**Finding a crystal with a set minimum direct gap among crystals that contain arsenic**

We searched 14 crystals that contain arsenic for one with a minimum direct gap of 1.28 eV (within 0.07 eV). Candidates were calculated one after another with r2SCAN in GPAW. The crystal structures had been relaxed with PBE before these calculations. The mean atomic mass was already known for every candidate and is listed below.

\begin{tabular}{lr}
\hline
candidate & mean atomic mass (u) \\
\hline
Al3Sb2As (I-4m2) & 66.56 \\
AlAs (wurtzite) & 50.95 \\
Ga10SbAsP8 (Pm) & 57.09 \\
GaAlAs2 (P-4m2) & 61.64 \\
AlIn2As3 (P3m1) & 80.23 \\
AlIn3As2P2 (Cm) & 72.90 \\
Al4GaAs5 (Imm2) & 55.23 \\
AlGa2In3As3P3 (P31m) & 69.05 \\
AlIn2SbAs2 (I-4m2) & 88.04 \\
Ga4AsP3 (P-43m) & 55.84 \\
BaCa2AsP (P4mm) & 64.68 \\
AlGa2AsP2 (Imm2) & 50.55 \\
Na4Ag2SbAs (Amm2) & 63.05 \\
In4AsP3 (P-43m) & 78.39 \\
\hline
\end{tabular}

We used a trend from earlier results for crystals that contain arsenic: those with a higher mean atomic mass mostly have a smaller minimum direct gap. For Al4GaAs5, the first candidate, the result was 1.89 eV. This was too high, so a crystal with a higher mean atomic mass came next: BaCa2AsP, whose mean atomic mass is 64.68 u. It gave 2.26 eV. This went the wrong way for BaCa2AsP, contrary to the rule of thumb. Clearly the mean atomic mass did not account for everything, and the search continued. Since the result was too high, we chose AlIn2As3, with a higher mean atomic mass (80.23 u). Its result was 0.47 eV. Following a straight line through the last two points, we aimed for a mean atomic mass of about 73.19 u. The nearest remaining crystal, AlIn3As2P2 at 72.90 u, gave 0.81 eV. This was too low, so a crystal with a lower mean atomic mass came next: Al3Sb2As, whose mean atomic mass is 66.56 u. It gave 1.30 eV. The result was within the tolerance, and the search ended with this crystal.